Matching a prescribed mean nearest-neighbour distance within a set of crystals of space group P4mm that contain oxygen

Among 11 crystals of space group P4mm that contain oxygen, we search for one with a mean nearest-neighbour distance of 2.5191 Å within 0.0200 Å. Candidates are computed one by one using PBE in CP2K. The mean atomic mass of each candidate is already known and listed below.

| candidate | mean atomic mass (u) |
|---|---|
| Li2Pd4BiAsO8 | 53.2 |
| Zr2Ge2SeO | 70.4 |
| NaZr2BiO6 | 51.0 |
| K2TaNbO6 | 44.8 |
| BaTiO3 | 46.6 |
| KTiO3 | 27.0 |
| Ba2ZrTiO6 | 51.0 |
| Zr2Ge2SO | 62.6 |
| Sr2ZrPbO6 | 57.0 |
| NaSn2BiO6 | 56.5 |
| LiTaO3 | 47.2 |

Within crystals of space group P4mm that contain oxygen, previous results link a higher mean atomic mass mostly to a larger mean nearest-neighbour distance. The next candidate is chosen with this in mind.

The first candidate, NaSn2BiO6, gives a mean nearest-neighbour distance of 2.0961 Å.

Next is Zr2Ge2SeO, whose mean atomic mass of 70.4 u is higher. Its result is 2.5853 Å.

Next is Zr2Ge2SO, whose mean atomic mass of 62.6 u is lower. Its result is 2.5251 Å.

The result matches the target of 2.5191 Å, so this crystal is the one sought.